# Solving for biaxial strain in the (001) plane at a prescribed mean nearest-neighbour distance of GaCuW2O8 (P2)

Task: find the biaxial strain in the (001) plane at which GaCuW2O8 (P2) has a mean nearest-neighbour distance of 1.898 Å (tolerance 0.001 Å). Method: PBE, in VASP. Given: calculations can be carried out at -4.5, -3, -1.5 and 0 % and at no intermediate or further setting.

Run 1 (0 %): 1.903 Å. It is known that stretching a crystal usually moves its atoms apart. With the value too high, the search moves to −3 %, which gives 1.891 Å. The linear estimate is about −1.3 %, and the nearest setting available is −1.5 %. It gives 1.899 Å. That meets the target of 1.898 Å within the tolerance, so no further run is needed.